For Sn (diamond), the biaxial strain in the (001) plane is varied until the in-plane stress reaches 1.730 GPa, within 0.200 GPa. Each value comes from GFN1-xTB in tblite. Runs are restricted to -3, -1.5, +1.5 and +3 %, and no other settings can be requested.

The search begins at +1.5 %, with a result of 0.860 GPa. The value so far is too low. Since more stretching needs more tensile stress, the next setting is +3 %, which gives 1.679 GPa. This is within the tolerance, so the search ends.